The search concerns which of 16 crystals of space group Cm has a band gap of 3.547 eV to within 0.100 eV. Candidates are evaluated one by one using LDA in GPAW 26.7.0. Structural relaxation was performed separately, using r2SCAN, before the properties were computed. For every candidate, the mean atomic mass is already available and is listed below.

| candidate | mean atomic mass (u) |
|---|---|
| Al3BN4 | 18.47 |
| Nb2AsP | 72.93 |
| Si2GeSnC | 51.90 |
| Ag2HgGeTe3Se | 118.84 |
| Ga4As3F3 | 56.07 |
| ZnPb3Se2S2 | 113.63 |
| ZrTi2GeO8 | 32.30 |
| AlIn3B2N6 | 39.76 |
| CoNi4Pt2RuSi8 | 63.10 |
| AlGa3InAs3P2 | 63.77 |
| Al3SbAs2 | 58.76 |
| ScAl3N4 | 22.74 |
| Hf4TeSe2S5 | 96.65 |
| Pb2TeS | 143.51 |
| Ga2InSb2As | 95.45 |
| ScAlGaIn3N6 | 47.51 |

Candidates are selected on the basis that, for crystals of space group Cm, earlier results mostly link a higher mean atomic mass with a smaller band gap.

1. A value of 0.000 eV is obtained for Si2GeSnC, the first candidate.
2. The value falls short of the target, so a candidate with a lower mean atomic mass is chosen. For Al3BN4 (18.47 u), 3.587 eV is obtained.

This crystal is therefore the one sought, and the search was ended after two runs.